At which strain along [111] under uniaxial stress does the band gap of AlAs (zinc blende) reach 1.839 eV, within 0.010 eV? We answer this with calculations using G0W0@PBE in ABINIT. Before these calculations, the crystal structures had been relaxed with a different method, PBE. Runs are available at -3, -2, -1 and 0 % and at no other settings.

A first calculation at 0 % yields 2.089 eV. The value from the first run, made at the end of the range, is too high. The remaining settings all lie on one side, so -1 % comes next. It yields 2.013 eV. A linear estimate from the last two runs points to about -3.3 %. The nearest setting available is -3 %, and there the result is 1.842 eV. That is within the tolerance, and no further runs are needed.